The task: find the share of Se replaced by S at which ZrHf2Se6 (single layer) has a lattice parameter a of 6.372 Å, within 0.010 Å. We calculate with r2SCAN in the unnamed plane-wave code. The answer has to come from a fixed set of settings, because runs are possible only at 0, 33.3, 50, 83.3 and 100 %.

A first calculation at 0 % gives 6.559 Å. Our first choice is the setting at one end of the range, and the result is too high. Only one side is left to search. We continue with 33.3 %, which gives 6.485 Å. The last two runs, joined by a straight line, put the target at about 84 %. We take 83.3 % as the nearest setting and find 6.378 Å. With this value inside the tolerance, the search is complete after three runs.